Setting the mean nearest-neighbour distance of LaLuAl2O6 (P4/mmm) by means of the pressure

The question here is at which pressure the mean nearest-neighbour distance of LaLuAl2O6 (P4/mmm) reaches 1.9744 Å, within 0.0010 Å. I answered it with r2SCAN calculations in VASP. I could run the calculations only at the following settings: 0, 2.5, 5, 7.5 and 10 GPa.

My first calculation was made at 2.5 GPa and gave 1.9935 Å. The last result was too high, and because pressure usually brings the atoms closer together, the following run used 5 GPa. It returned 1.9866 Å. A straight line through the last two runs reaches the target at about 9.4 GPa. The nearest available setting is 10 GPa, and it gave 1.9737 Å. With this value inside the tolerance, I ended the search, having made three runs.